**Targeting a given elastic constant C11 within crystals that contain gallium**

The candidates are 10 crystals that contain gallium, and the target is an elastic constant C11 of 134 GPa, within 10 GPa. Calculations with PET-MAD-S 1.6 in UPET 0.3.1 treat them one at a time. For each candidate, the formation energy is known from earlier calculations and appears in the following table.

| candidate | formation energy (eV/atom) |
|---|---|
| Ga2AsP (P3m1) | -0.472 |
| GaInN2 (P3m1) | -0.320 |
| Li2MgGa (P6_3/mmc) | -0.188 |
| Ga4SbAs2P (P3m1) | -0.361 |
| ScGaN2 (R-3m) | -1.200 |
| AlGaIn4P6 (P3m1) | -0.423 |
| ScAl2GaN4 (R3m) | -1.301 |
| AlGa7Sb4As4 (P3m1) | -0.300 |
| AlGa3TlP5 (R3m) | -0.396 |
| GaIn2N3 (I-4m2) | -0.256 |

Earlier results for crystals that contain gallium show that those with a higher formation energy mostly have a lower elastic constant C11, and this guides the choice of candidates.

First, AlGaIn4P6 is calculated, giving an elastic constant C11 of 118 GPa.

Since the result falls short of the target, the next choice is ScGaN2, whose formation energy of -1.200 eV/atom is lower. It yields 446 GPa.

The last two results, taken along a straight line, suggest a formation energy of roughly -0.461 eV/atom. Among the candidates left, Ga2AsP with -0.472 eV/atom is the closest match and gives 136 GPa.

The search therefore ends here, with this crystal as the one sought.